The problem is to find the biaxial strain in the (11-20) plane at which the band gap of Sc3Al2N5 (R-3m) reaches 0.23 eV, within 0.01 eV. Calculations with PBE in SIESTA 5.4.2 are used to answer it. The admissible settings for a run are -1, 0, +1 and +2 %. No other values can be treated.

The calculation at 0 %, our starting point, gives 0.29 eV. The value exceeds the target, but one run does not tell us which way to proceed. We therefore try −1 %, which gives 0.23 eV. The result is within the tolerance, so the target of 0.23 eV is met and no further runs are needed.